# Finding the right pressure for the minimum direct gap of Cs2LiLaCl6 (Fm-3m)

The question was at which pressure the minimum direct gap of Cs2LiLaCl6 (Fm-3m) reaches 4.80 eV, to within 0.02 eV. I've tried to answer it with PBE calculations in Quantum ESPRESSO 7.5. Bear in mind that the only settings available for runs are 0, 1, 2, 3 and 4 GPa.

The first run, at 0 GPa, gave 4.71 eV. The first run used a setting at one end of the range, and its result was too low. That leaves only the settings on one side, so I tried 2 GPa next, which gave 4.88 eV. A linear estimate from the last two points puts the target at roughly 1.1 GPa, so the next run was at 1 GPa, the closest available setting, giving 4.80 eV. That falls within the tolerance, so no further runs were needed.